## Search among crystals that contain oxygen for a wanted density

The question was which of 13 crystals that contain oxygen would give a density of 5.14 g/cm³, with a tolerance of 0.20 g/cm³. Candidates were calculated one after the other with PW91 in VASP 6.6.1. For all candidates, the mean atomic mass was available in advance, as listed in the following table.

| candidate | structure | mean atomic mass (u) |
|---|---|---|
| MgSiO3 | C2/c | 20 |
| MgZnO2 | P4/mmm | 30 |
| NaTiO3 | P4mm | 24 |
| Y2TiPbO6 | R32 | 53 |
| MgSc2O4 | spinel | 25 |
| ZrTiPb2O6 | P4mm | 65 |
| KHf2BiO6 | Amm2 | 70 |
| KLiTaNbO6 | R3 | 42 |
| KTaO3 | Amm2 | 54 |
| SrTiSnPbO6 | Pmmm | 56 |
| LiTaNbHO6 | R3 | 38 |
| WO3 | P4/nmm | 58 |
| Ba3ZrHf2O9 | P-3m1 | 67 |

For crystals that contain oxygen, earlier results had shown that the mean atomic mass and the density mostly rose together, with a higher mean atomic mass giving a higher density. We relied on this when choosing.

We started with MgSiO3, which gave 3.01 g/cm³. With the result too low, we chose KLiTaNbO6, whose mean atomic mass of 42 u was higher. Its calculation gave 5.40 g/cm³. A linear estimate based on the last two results gave a mean atomic mass of about 40 u. LiTaNbHO6, with 38 u, came nearest of the candidates left and gave 6.35 g/cm³. LiTaNbHO6 did not follow the rule of thumb, and its result ended further from the target. The mean atomic mass therefore did not fully decide the outcome, and we carried on. Since the value was too high, the next candidate had a lower mean atomic mass. This was MgSc2O4, with a mean atomic mass of 25 u, and it gave 3.47 g/cm³. Drawing a straight line through the last two results gave a mean atomic mass of about 33 u for the target. We chose MgZnO2, whose mean atomic mass of 30 u was nearest among those left, and obtained 5.11 g/cm³. That result matched 5.14 g/cm³ within the tolerance, so the search stopped after five runs.